For Sb2Se3 (Pnma), the biaxial strain in the (100) plane giving a density of 5.71 g/cm³ within 0.01 g/cm³ is sought by calculation (MACE-MPA-0+D3(BJ), MACE). Settings that can be run are limited to 0, +1, +2 and +3 %.

Initial setting 0 %. Result: 5.83 g/cm³. The value is too high. Stretching a crystal usually lowers its density, so the search moves to +2 %, which gives 5.71 g/cm³. The target was 5.71 g/cm³, and this result is within tolerance. Done.